### Data on B2PN (P3m1): band gap versus strain along [1-100] under uniaxial stress

This section follows a search for the strain along [1-100] under uniaxial stress that brings the band gap of B2PN (P3m1) to 0.164 eV, with a tolerance of 0.001 eV, based on LDA runs in FLEUR. The crystal structures used here had been relaxed beforehand with PBEsol. Runs are available at -1, 0, +0.5 and +1 % and at no other settings, which means the setting in question can only be one of these.

Starting at 0 %, the calculation gives 0.160 eV. Since the value is too low and one run cannot indicate the direction, a second calculation is carried out at -1 %, with a result of 0.000 eV. Having gone the wrong way, the search continues on the other side, at +0.5 %, with a result of 0.164 eV. This satisfies the tolerance, and the search is complete.